To find which of 11 crystals that contain titanium has a bulk modulus of 205.89 GPa within 4.00 GPa, I calculated the candidates one by one with LDA in VASP. Each candidate's volume per atom was already available from earlier calculations. I list them here.

```
candidate            volume per atom (Å³)
Ca2TiSnO6 (P4/mmm)                   11.9
Ti3NiSi8 (Pm-3m)                     15.8
HfTiH4 (P4/mmm)                       7.6
Sr2TiMnO6 (P4/mmm)                   11.0
TiCoNi2Si2 (Pmc2_1)                  11.6
TiNbSi2 (Pmmm)                       14.6
BaTiO3 (R3m)                         12.4
TiO2 (rutile)                        10.1
TiC (zinc blende)                    12.6
TiO2 (fluorite)                       8.9
Ti2MnCr (Heusler)                    12.6
```

In earlier results for crystals that contain titanium, the ones whose volume per atom is larger mostly have a bulk modulus that is lower. This trend, which I apply only within crystals that contain titanium, guided the choice. The bulk modulus of Ti2MnCr, the first candidate, is 197.83 GPa. Since the result falls short of the target, the next candidate has a smaller volume per atom. I took BaTiO3 (12.4 Å³) and obtained 143.65 GPa. The result for BaTiO3 moved away from the target, contrary to the rule of thumb, so the volume per atom is clearly not the only factor. I continued the search from here. To raise the result, I turned to TiO2 (fluorite), which has a smaller volume per atom of 8.9 Å³. Its result is 289.46 GPa. Drawing a straight line through the two most recent results gives a volume per atom of roughly 10.9 Å³. I therefore calculated Sr2TiMnO6 (11.0 Å³), the nearest candidate left, and obtained 204.00 GPa. That is within the tolerance of the target, and I stopped the search at this crystal.